# Tuning the band gap of Lu4Ti3O12 (R-3) by biaxial strain in the (0001) plane

The question is at which biaxial strain in the (0001) plane the band gap of Lu4Ti3O12 (R-3) reaches 2.967 eV, within 0.040 eV. Calculations with optB88-vdW in SIESTA 5.4.2 answer it. Before these calculations, all structures had been relaxed with r2SCAN. Runs are available only at -3, -2, -1 and 0 %.

At 0 %, the first run gives 2.723 eV. The starting setting was the most extreme one available. Its value fell short of the target. Settings on the far side do not exist, so the search moved the other way. With -1 %, the value is 2.897 eV. The last change helped, but not enough. The next setting is -3 %. There the value is 3.134 eV. A linear estimate from the last two runs puts the target near -1.6 %. The closest setting is -2 %, which gives 3.076 eV. No setting meets the target of 2.967 eV. The two neighbouring settings -2 % and -1 % give results on either side of it. Both miss the tolerance. The best available setting is -1 %, which gives 2.897 eV. Linear interpolation puts the target near -1.4 %.